Goal: a density of 7.985 g/cm³ for NbAlCuRu (Pmmm), within 0.010 g/cm³, by adjusting the biaxial strain in the (001) plane. Calculations: r2SCAN, VASP. The only settings available for runs are 0, +0.8, +1.6 and +2.4 %.

I began with +2.4 % and got 7.905 g/cm³. The result so far is too low. Since stretching a crystal usually lowers its density, I moved to +0.8 %, which gives 8.070 g/cm³. A straight line through the last two runs reaches the target at about +1.62 %. The nearest setting available is +1.6 %, which gives 7.987 g/cm³. That is close enough to 7.985 g/cm³, so I ended the search here.